# Selecting from crystals that contain magnesium by target effective hole mass

Target: an effective hole mass of 2.1 mₑ, within 0.1 mₑ, among 10 crystals that contain magnesium. Each candidate is calculated in turn using PBE+D3(BJ) in SIESTA. All structures were relaxed with PBEsol before these calculations. Below is the minimum direct gap of each candidate, taken from earlier calculations.

```
candidate   structure  minimum direct gap (eV)
MgGa2GeN4         I-4                      2.0
MgZn2CdO4        P3m1                      0.5
MgZnSn2O6          R3                      2.1
Mg2SiGeO6          Cc                      3.8
Mg2Zn2OF6        Pmmn                      4.1
MgCd4Se5        I-4m2                      1.1
Mg2SiO4         P-3m1                      4.8
Mg3Zn5O8         P3m1                      1.4
MgCd2HgTe4         Pm                      0.8
MgZn2CdO4          Cm                      0.9
```

For crystals that contain magnesium, earlier data link a larger minimum direct gap to a larger effective hole mass in most cases, and this steers the selection.

The first candidate is MgCd2HgTe4, with an effective hole mass of 0.2 mₑ. Below target. Next is MgZnSn2O6, whose minimum direct gap is larger, at 2.1 eV. It returns 2.1 mₑ. The search ends with this crystal, which meets the target after two runs.